## Exercise: the pressure that gives Rh (fcc) a chosen volume per atom

The volume per atom of Rh (fcc) is to reach 13.331 Å³, within 0.030 Å³, by a suitable choice of pressure. Calculations with r2SCAN in VASP 6.6.1 find it. The search is restricted to 0, 5, 10 and 15 GPa, since no other settings can be run.

We begin at 0 GPa and obtain 13.767 Å³. With the value too high and given that pressure lowers the volume per atom, the search moves to 5 GPa. Result: 13.534 Å³. By a straight line through the last two runs, the target lies at about 9.4 GPa. Running 10 GPa, the closest available, yields 13.325 Å³. The result meets the target 13.331 Å³ within the tolerance, so no further run is needed.